**Density of Mg2Sn2PbS5 (I4/mmm) as a function of biaxial strain in the (001) plane**

The aim is to find the biaxial strain in the (001) plane for which Mg2Sn2PbS5 (I4/mmm) has a density of 4.78 g/cm³, with a tolerance of 0.01 g/cm³. Each run is a calculation with PBE in VASP 6.6.1. Results can be looked up for the settings -1, 0, +1 and +2 %, but not for any intermediate setting.

The search begins with a run at 0 %. The result is 4.70 g/cm³. Given that the value is too low and that stretching a crystal usually lowers its density, the appropriate next setting is −1 %. It yields 4.79 g/cm³. Since this is within the tolerance, the search is complete.